Si2GeSn3N8 (Pm): matching a target mean nearest-neighbour distance by adjusting the biaxial strain in the (100) plane

We want to find the biaxial strain in the (100) plane that brings the mean nearest-neighbour distance of Si2GeSn3N8 (Pm) to 1.8598 Å, give or take 0.0007 Å, using PBE in VASP 6.6.1. Runs can be done at -1, 0, +1 and +2 %, but not at any setting in between or beyond.

We start at 0 % and get 1.8552 Å. The value we have is too low, and we know that stretching a crystal usually moves its atoms apart. That points us to +2 %. This run gives 1.8650 Å.

A straight line through the last two runs reaches the target at about +0.9 %. The nearest available setting is +1 %, which gives 1.8599 Å. That is close enough to the target of 1.8598 Å, so the search ends after three runs.